Target: a volume per atom of 20.80 Å³ for CuInS2 (I-42d), to within 0.02 Å³. Variable: biaxial strain in the (100) plane. Calculations: PET-MAD-S 1.6, UPET. Calculations are available only at -3, -2, -1 and 0 %.

The search begins at 0 % with a result of 21.21 Å³. The result is too high. The next setting, −1 %, was taken on the side indicated by the fact that stretching a crystal usually gives it more volume. It gave 21.10 Å³. A straight line through the last two runs reaches the target at about −3.7 %. The nearest available setting is −3 %, which gives 20.81 Å³. This meets the target within the tolerance. No further runs were made.